For ZrO2 (Pca2_1), which biaxial strain in the (100) plane gives a minimum optical phonon frequency of 110.7 cm⁻¹, within 0.4 cm⁻¹? We answer this with calculations in VASP, using PBE. Runs are possible at 0, +1, +2 and +3 % and at no other settings.

We begin at 0 %, which gives 116.3 cm⁻¹. With the first setting already at the limit of the range and its result too high, every remaining candidate lies on one side. Next in line is +1 %, with a result of 114.2 cm⁻¹. A linear estimate from the last two runs puts the target at roughly +2.7 %. We therefore run at +3 %, the closest available setting, and obtain 107.8 cm⁻¹. A straight line through the last two runs reaches the target at about +2.1 %. The nearest available setting is +2 %, which gives 110.6 cm⁻¹. The result falls within the tolerance, so no further runs are needed. In all, four runs were made.